Search over biaxial strain in the (0001) plane for a target strain normal to the plane of Mg2ZnO3 (P-6m2)

Calculations with PBE in VASP were used to find at which biaxial strain in the (0001) plane the strain normal to the plane of Mg2ZnO3 (P-6m2) came to 0.9 %, within 0.1 %. No runs were possible at settings other than -1, -0.5, +0.5 and +1 %.

The search began at +0.5 %, which gave −0.4 %. The last value was too low. The next setting, −0.5 %, was taken from the side indicated by the fact that a crystal that is stretched in a plane usually gets thinner across it, and the run gave 0.4 %. From the last two runs, a linear estimate placed the target near −1.12 %. The closest setting that could be used was −1 %, where the value was 0.9 %. That value was close enough to 0.9 %, and the search stopped there, having taken three runs.